At what number of layers does BN (P-6m2) reach a band gap of 4.50 eV, to within 0.02 eV? Calculations with LDA in FLEUR MaX-R8.1 answer this. Before these calculations, all structures had been relaxed using rVV10. The runs are restricted to 1, 2, 3 and 4 layers. No other settings can be used.

We start at 3 layers, which gives 4.23 eV. The value is too low, but one run alone does not tell us which way to move. A second run at 2 layers gives 4.30 eV. That was a move in the right direction, though not far enough, so we go on to 1 layer, which gives 4.51 eV. This meets the target of 4.50 eV within the tolerance, so no further runs are needed.